## Biaxial strain in the (0001) plane needed for the target mean nearest-neighbour distance of Ga5InN6 (P3m1)

The task is to find the biaxial strain in the (0001) plane giving Ga5InN6 (P3m1) a mean nearest-neighbour distance of 1.9728 Å, to within 0.0008 Å. Runs are done with PET-OMat-S in UPET. At present, runs can be done only at -1.5, 0, +1.5 and +3 %.

Run 1 at 0 % gives 1.9789 Å.
So far the result is too high, and stretching a crystal usually moves its atoms apart. The search therefore moves to −1.5 %, giving 1.9725 Å.
This meets the target: −1.5 %, with 1.9725 Å, after two runs.